### SiO2 (P4_2/mnm): thickness of a film with (100) faces needed for a chosen minimum direct gap

Target: a minimum direct gap of 8.25 eV for SiO2 (P4_2/mnm), within 0.01 eV, to be reached by adjusting the thickness of a film with (100) faces. Runs use GLLB-SC in GPAW 26.7.0. The crystal structures had been relaxed with PBE before these calculations. We can run at 4.2, 6.4, 8.5 and 10.6 Å, nothing in between.

Starting at 8.5 Å: 8.17 eV. Too low, with no direction known from one run. Second run at 6.4 Å: 8.25 eV. The search ends with this run, as the result lies within the tolerance.